Li3Ag2F5 (Immm): volume per atom as a function of biaxial strain in the (001) plane

Calculations with PBEsol, performed in the unnamed plane-wave code, were used to establish at which biaxial strain in the (001) plane the volume per atom of Li3Ag2F5 (Immm) came to 10.362 Å³ within a tolerance of 0.020 Å³. No settings other than -1.6, -0.8, 0, +0.8 and +1.6 % could be used for the runs.

The search began at 0 %, where the result was 10.460 Å³. The current value was too high, and because stretching a crystal usually gives it more volume, the search turned to the side this implied. At -0.8 % the result was 10.362 Å³. As this was within the tolerance, the search stopped at that point.